Using PBEsol in GPAW, I searched for the strain along [0001] under uniaxial stress at which Ga3AlAs4 (P3m1) has a minimum direct gap of 0.51 eV, within 0.01 eV. Settings other than 0, +1.2, +2.4 and +3.6 % could not be run, so only those values are covered.

At 0 %, the first calculation comes out at 0.58 eV. With the first run at the end of the range already too high, the search could only move one way. Running +1.2 % gave 0.51 eV. That is within tolerance of the target, so the search stops here.